The aim was to find the strain along [010] under uniaxial stress at which BaSrHfSnO6 (Pmmm) attained a mean nearest-neighbour distance of 2.239 Å within 0.001 Å. Calculations were performed with PBE in the unnamed plane-wave code. Only the settings -1.6, -0.8, 0, +0.8 and +1.6 % were available for the calculations.

The search began at 0 %, which gave 2.247 Å. It is known that stretching a crystal usually moves its atoms apart. As the current value was too high, -1.6 % was tried next and yielded 2.232 Å. A linear estimate based on the last two runs gave about -0.85 %, and the next calculation was made at the nearest setting, -0.8 %. It gave 2.240 Å. With this value within the tolerance, the search ended.

For reference, the complete set of runs is tabulated below in the order of execution.

| strain (%) | mean nearest-neighbour distance (Å) |
|---|---|
| 0 | 2.247 |
| -1.6 | 2.232 |
| -0.8 | 2.240 |